This search finds the shear strain between [001] and [010] for which Zr3Ti2N5 (C2/m) reaches a mean nearest-neighbour distance of 2.142 Å, with a tolerance of 0.002 Å. Runs use r2SCAN in VASP 6.6.1. Permitted settings for the runs are 0, +2.25, +4.5 and +6.75 %. Intermediate values are not available.

A first calculation at 0 % yields 2.175 Å.

The first run already used a setting at the end of the range, and its value came out too high. That leaves only the settings on one side of it, so the next run uses +2.25 %. It gives 2.167 Å.

Continuing in the same direction to +4.5 % gives 2.154 Å.

A straight line through the last two runs reaches the target near +6.6 %. The nearest available setting, +6.75 %, gives 2.141 Å.

The target is met within the tolerance, which ends the search.